Which of the crystals of three elements has the wanted effective electron mass

The question is which of 10 crystals of three elements has an effective electron mass of 0.29 mₑ, within 0.03 mₑ. The effective electron mass is calculated for one candidate at a time, with revTPSS in VASP 6.6.1. The following table lists the band gap of the candidates. Each value is taken from earlier calculations.

<table>
<tr><th>candidate</th><th>structure</th><th>band gap (eV)</th></tr>
<tr><td>Mg2SiO4</td><td>spinel</td><td>4.99</td></tr>
<tr><td>KLuS2</td><td>R-3m</td><td>2.09</td></tr>
<tr><td>Cd2SeS</td><td>P-4m2</td><td>0.91</td></tr>
<tr><td>Si3SnO8</td><td>C2/m</td><td>3.43</td></tr>
<tr><td>ZrCdN2</td><td>R-3m</td><td>1.70</td></tr>
<tr><td>TiGe2O6</td><td>C2/c</td><td>3.37</td></tr>
<tr><td>SiP2O7</td><td>P6_3/m</td><td>6.22</td></tr>
<tr><td>Al2SbAs</td><td>R3m</td><td>0.66</td></tr>
<tr><td>Al3AsP2</td><td>P3m1</td><td>1.35</td></tr>
<tr><td>La2Sn2O7</td><td>Fd-3m</td><td>2.90</td></tr>
</table>

Earlier results for crystals of three elements help here. In them, band gap and effective electron mass mostly increase together. The choice of candidate follows from this.

The search begins with KLuS2, which gives 0.46 mₑ. The value lies above the target. So the next candidate should have a smaller band gap. We take Al3AsP2, whose band gap is 1.35 eV. The result is 0.31 mₑ. This value is close enough to 0.29 mₑ. The search is complete after two runs.